We search 9 crystals that contain zinc for a formation energy of -0.42 eV/atom, within 0.06 eV/atom, running PBE+D3(BJ) in VASP on a single candidate at each step. The table below collects the volume per atom of the candidates from earlier calculations.

| candidate | structure | volume per atom (Å³) |
|---|---|---|
| Zn2PBr | P3m1 | 23.422 |
| MgZnO2 | I4_1/amd | 9.623 |
| Zn3CdO4 | P4mm | 12.178 |
| ZnPbO3 | C2/m | 13.945 |
| Zn2In2S5 | P-3m1 | 19.349 |
| ZnCdHg2I8 | I-42m | 39.094 |
| ZnBe10CdO12 | P1 | 7.921 |
| ZnSnO2 | Pmm2 | 16.445 |
| CaZnCl4 | P2/m | 24.322 |

The search draws on earlier results for crystals that contain zinc, which show that a larger volume per atom mostly comes with a higher formation energy. For the first candidate, ZnPbO3, the calculation yields a formation energy of -1.08 eV/atom. The result lies below the target. We move to a larger volume per atom and take Zn2PBr (23.422 Å³), which yields -0.40 eV/atom. The search therefore ends with this crystal as the one sought.